A target band gap among crystals that contain bromine

Using PBEsol0 in the unnamed plane-wave code, the band gap is calculated candidate by candidate until one of the 8 crystals that contain bromine comes within 0.20 eV of 3.24 eV. These calculations start from structures that had already been relaxed with PBEsol. The following table lists the known mean atomic mass of each candidate.

| candidate | mean atomic mass (u) |
|---|---|
| Cs3RbI2Br2 (R-3m) | 112.23 |
| Li5BrCl4 (I4/mmm) | 25.64 |
| Au5BrCl4 (I4/mmm) | 120.66 |
| In4I2BrCl (Cm) | 103.55 |
| Cu5BrCl4 (I4/mmm) | 53.94 |
| Na5BrCl4 (I4/mmm) | 33.67 |
| TlBr (rock salt) | 142.14 |
| Ag5BrCl4 (I4/mmm) | 76.11 |

Guided by earlier results for crystals that contain bromine, the search assumes that a higher mean atomic mass mostly means a smaller band gap. The search begins with Cs3RbI2Br2, which gives 5.52 eV. With the result too high, TlBr follows, having a higher mean atomic mass of 142.14 u. It gives 3.12 eV. This crystal is the one that was looked for, found after two runs.